## A search among crystals of space group Fm-3m for a given density of states near the Fermi level

The question is which of the 9 crystals of space group Fm-3m reaches a density of states near the Fermi level of 1.08 states/eV per atom within 0.04 states/eV per atom. Each candidate gets its own calculation with rSCAN in VASP. The structures were relaxed with r2SCAN before these calculations. For all candidates the mean atomic mass is known in advance.

| candidate | mean atomic mass (u) |
|---|---|
| Pt7Sb | 186 |
| SrCaNb2O6 | 41 |
| Sr2PdWO6 | 56 |
| Ir7Sb | 183 |
| Pd7Sb | 108 |
| RbLaV2O6 | 42 |
| TiTaPb2O6 | 74 |
| Ni7Sb | 67 |
| Sr2NbPbO6 | 57 |

Earlier results on crystals of space group Fm-3m give a trend. Where the mean atomic mass is higher, the density of states near the Fermi level is mostly higher. The choice of candidate follows it.

The search starts with Sr2NbPbO6. The result is 0.18 states/eV per atom. The result lies below the target. Next is Ir7Sb, with a higher mean atomic mass of 183 u. It gives 0.76 states/eV per atom. Since this falls short of the target, the search moves to a higher mean atomic mass. Pt7Sb has 186 u and gives 1.05 states/eV per atom. This crystal matches the target. The search ends after three runs.